Here we look for a crystal among 13 crystals of space group P1 with a band gap of 3.89 eV, within 0.10 eV, calculating the band gap with r2SCAN in GPAW candidate by candidate.

The mean atomic mass of each candidate is already known and listed below.

| candidate | mean atomic mass (u) |
|---|---|
| Zn2Sn2SbAsP2 | 78 |
| Si5Ge7N16 | 31 |
| MgGeSbAs | 73 |
| YZn2InSi2N6 | 40 |
| Zn2Si2SbAsP2 | 56 |
| Li4Mg2Sn2SeS7 | 39 |
| Hg2GeSnAs3P | 106 |
| CdSiGeSnO7 | 40 |
| Mg2InCuSe4 | 68 |
| Zn2Ge2SbAsP2 | 67 |
| Zn2Pb2SbAsP2 | 100 |
| Mg7Zn2CdSe4S6 | 46 |
| Ge2SnS5O | 49 |

Earlier results for crystals of space group P1 show that those with a higher mean atomic mass mostly have a smaller band gap, which helps guide the choice. The search starts with Hg2GeSnAs3P, which gives 0.00 eV. Since the result is below the target, a crystal with a lower mean atomic mass comes next. YZn2InSi2N6, at 40 u, gives 2.30 eV. That is too low, so the next candidate has a lower mean atomic mass: Si5Ge7N16, with 31 u. It gives 3.87 eV. So this is the crystal in question, and the search stops after three runs.